This search covers 13 crystals that contain lithium. The target is an effective hole mass of 0.447 mₑ, within 0.100 mₑ, calculated with PBEsol in VASP for one candidate at a time.

From earlier calculations, the candidates have the following values of band gap.

| candidate | structure | band gap (eV) |
|---|---|---|
| LiGdSe2 | R-3m | 1.0 |
| Cs2LiAlH6 | Fm-3m | 2.1 |
| Li3La2YO6 | C2/m | 3.1 |
| Ca3Li3SbAsP | P-6 | 1.0 |
| Li9BiSb2 | Immm | 0.6 |
| Li3Bi | Fm-3m | 0.4 |
| Li2SeO4 | Cmcm | 3.5 |
| LiInSe2 | Pna2_1 | 1.7 |
| Li4SiO4 | Cmcm | 5.3 |
| NaLiH4N2 | Fdd2 | 2.2 |
| Cs2LiInCl6 | P4/mmm | 1.0 |
| Li6IBrCl4 | Cmmm | 5.0 |
| Na3LiCr2O8 | Amm2 | 2.7 |

For crystals that contain lithium, previous results indicate that the effective hole mass is mostly larger where the band gap is larger. Candidates are chosen accordingly.

The calculation for Li3Bi, the first candidate, gives an effective hole mass of 0.215 mₑ. The result falls short of the target, so the search turns to a larger band gap. With Li9BiSb2, whose band gap is 0.6 eV, the value is 0.252 mₑ. The value lies below the target. The next candidate has a larger band gap: LiGdSe2, at 1.0 eV, which gives 0.493 mₑ. This crystal fulfils the requirement. No further candidates are examined.